### Setting the mean nearest-neighbour distance of Hf2GeSnO8 (Immm) by biaxial strain in the (001) plane

At which biaxial strain in the (001) plane does the mean nearest-neighbour distance of Hf2GeSnO8 (Immm) reach 1.9640 Å, within 0.0020 Å? Calculations with r2SCAN+rVV10 in VASP 6.6.1 are used to find out. The available settings are limited to -2.4, -1.6, -0.8 and 0 %.

At -0.8 %, the first result is 1.9535 Å. The current value is too low. It is known that stretching a crystal usually moves its atoms apart, so 0 % is the sensible next setting. It gives 1.9653 Å. That falls within tolerance, which finishes the search in two runs. An interpolation between the runs puts the exact value of 1.9640 Å at about -0.088 %.